I looked for the shear strain between [001] and [010] at which FeNiB2 (Pmn2_1) has a mean nearest-neighbour distance of 1.956 Å, allowing 0.001 Å either way, and used PBE in VASP for every run. Runs can be done at 0, +2.25, +4.5 and +6.75 % and at no other setting.

I began with a run at +2.25 % and got 1.963 Å.

The result lies above the target, but one run says nothing about the direction, so I added a run at +6.75 %. That gave 1.955 Å.

This run meets the target. The answer is +6.75 %, with 1.955 Å, found in two runs.